Question: at which biaxial strain in the (10-10) plane does the density of GaN (wurtzite) reach 6.04 g/cm³, within 0.02 g/cm³? Calculations with PBEsol in Quantum ESPRESSO 7.5 are used to answer it. Only the following settings can be checked: -2, -1, 0, +1 and +2 %.

The first run, at 0 %, gives 6.11 g/cm³.

The value so far is too high. Since stretching a crystal usually lowers its density, the next run moves to +2 %, which gives 5.94 g/cm³.

The next setting comes from a straight line through the last two runs, which hits the target at roughly +0.8 %. Nearest available is +1 %, with 6.03 g/cm³.

With 6.03 g/cm³ at +1 %, the target is reached in three runs.